Searching for a wanted electron affinity across films that contain oxygen

Our goal is a crystal with an electron affinity of 3.16 eV, within 0.08 eV, chosen from 9 films that contain oxygen. The calculations use r2SCAN in the unnamed code, and we run them for one candidate at a time. For each candidate, the band gap is already known from earlier calculations. The table that follows lists them.

```json
[
  {"candidate": "Mg2ZnCdO4(11-20)", "crystal structure": "P3m1", "film": "8.3 Å", "band gap (eV)": 1.91},
  {"candidate": "Si6SO11(10-11)", "crystal structure": "–", "film": "14 Å, S at the surface", "band gap (eV)": 1.62},
  {"candidate": "Si6SeO11(10-11)", "crystal structure": "–", "film": "14 Å, Se at the surface", "band gap (eV)": 1.71},
  {"candidate": "ThZrTiO6(010)", "crystal structure": "Cm", "film": "5.8 Å", "band gap (eV)": 3.68},
  {"candidate": "SnO2(101)", "crystal structure": "rutile", "film": "5.3 Å", "band gap (eV)": 1.44},
  {"candidate": "SrSnO3(001)", "crystal structure": "Pnma", "film": "11.4 Å", "band gap (eV)": 1.92},
  {"candidate": "SiO2(10-11)", "crystal structure": "–", "film": "14 Å, O at the surface", "band gap (eV)": 2.83},
  {"candidate": "Li3AlGa2O6(010)", "crystal structure": "Cm", "film": "13.8 Å", "band gap (eV)": 2.21},
  {"candidate": "GaHO2(010)", "crystal structure": "Pnma", "film": "5.9 Å", "band gap (eV)": 3.60}
]
```

Earlier results for films that contain oxygen show that those with a larger band gap mostly have a smaller electron affinity. We can use this to guide our choice among the candidates. Our first choice is ThZrTiO6(010), and the calculation gives 2.60 eV. Since the value is too low, a crystal with a smaller band gap is chosen next. This is SiO2(10-11), with 2.83 eV, and it gives 4.25 eV. The last two results define a straight line, and that line meets the target at a band gap of about 3.39 eV. Of the remaining candidates, GaHO2(010), with 3.60 eV, is the best match. It gives 4.03 eV. The search has now run its course without finding the crystal it was looking for. Based on the results and the rule we followed, the band gap of that crystal should lie between 3.60 eV and 3.68 eV. The remaining candidates all lie outside this range. For reference, the closest result was that of ThZrTiO6(010), at 2.60 eV.